Among 10 crystals of three elements, we look for one whose band gap comes to 0.79 eV, allowing 0.09 eV either way. We calculate the band gap with mBJ in VASP 6.6.1, one crystal at a time. These calculations did not relax the structures themselves. The structures had already been relaxed with PBE+D3(BJ).

The table below lists the mean atomic mass of each candidate, which is already known:

| candidate | structure | mean atomic mass (u) |
|---|---|---|
| W3MoTe8 | Pmm2 | 139 |
| MgSnO2 | Imma | 44 |
| CdSnO2 | P4mm | 66 |
| AlHO2 | Cmc2_1 | 15 |
| Ge2CO2 | I-4m2 | 38 |
| W3MoS8 | Pmm2 | 75 |
| W3MoSe8 | Pmm2 | 107 |
| ScAuCl4 | C2/m | 64 |
| SiPbI6 | C2 | 125 |
| ZrHf3Se8 | P2/m | 105 |

Among crystals of three elements, a higher mean atomic mass mostly goes together with a smaller band gap, as earlier results show. This gives us a useful hint for choosing the next candidate.

Our first choice is W3MoS8, and the calculation gives 1.02 eV.

Since the value exceeds the target, the next candidate should have a higher mean atomic mass. The calculation for ZrHf3Se8, whose mean atomic mass is 105 u, gives 0.75 eV.

That is within the tolerance, which means we have found the crystal we wanted.